Finding the biaxial strain in the (001) plane that gives TaWMo (Fmm2) a wanted in-plane stress

At which biaxial strain in the (001) plane does the in-plane stress of TaWMo (Fmm2) reach 6.7 GPa, within 0.7 GPa? We answer this with LDA calculations in VASP 6.6.1. Only the settings -1.6, -0.8, +0.8 and +1.6 % are available for runs.

At +0.8 %, the first result is 3.4 GPa.

Because more stretching needs more tensile stress, a value that is too low points to +1.6 %. That run gives 6.3 GPa.

6.3 GPa at +1.6 % meets the target. In total we needed two runs.